**Setting the minimum direct gap of Y2CN2O2 (P-3m1) by shear strain between [11-20] and [1-100]**

Which shear strain between [11-20] and [1-100] gives Y2CN2O2 (P-3m1) a minimum direct gap of 3.96 eV? A deviation of up to 0.01 eV is accepted. The minimum direct gap is calculated with optB88-vdW in SIESTA. The available settings are 0, +2.25, +4.5 and +6.75 %. No others can be computed.

Start at 0 %. This gives 3.99 eV. The value from the first run is too high. That run used an extreme setting, so every remaining setting lies on one side. We try +2.25 % next and get 3.96 eV. The target is 3.96 eV, and this result lies within the tolerance. We stop here.